The goal: among 11 crystals that contain nitrogen, find a density of states near the Fermi level of 0.49 states/eV per atom. Within 0.04 states/eV per atom is fine. The density of states near the Fermi level comes from rSCAN, run in VASP, candidate by candidate. One thing to know: the crystal structures came from an earlier relaxation with LDA. We don't have to calculate the mean atomic mass. It's already known for every candidate:

```
candidate  structure  mean atomic mass (u)
Mn2CrAlN      P4/mmm                  40.6
Fe4N           P-43m                  47.5
HfN        rock salt                  96.2
TaW2N3         P-6m2                  98.4
Hf5CN4          R-3m                  96.0
TaMo2N3        P-6m2                  69.1
Ga4N           P-43m                  58.6
Mn4N           P-43m                  46.8
TaNbN2          P3m1                  75.5
MoN        NiAs type                  55.0
Zr3HfC2N2         Cm                  63.0
```

Here is a useful trend. Among crystals that contain nitrogen, when the mean atomic mass is higher, the density of states near the Fermi level is mostly lower. Earlier results show this. We follow it.

The first run is Zr3HfC2N2, and it gives 0.23 states/eV per atom. Below target. Next is Mn4N, whose mean atomic mass is lower, at 46.8 u. We get 1.16 states/eV per atom. Linear estimate: a mean atomic mass of about 58.5 u. Closest remaining: Ga4N, at 58.6 u. Value: 0.47 states/eV per atom. That is close enough to 0.49 states/eV per atom. We are done after three runs.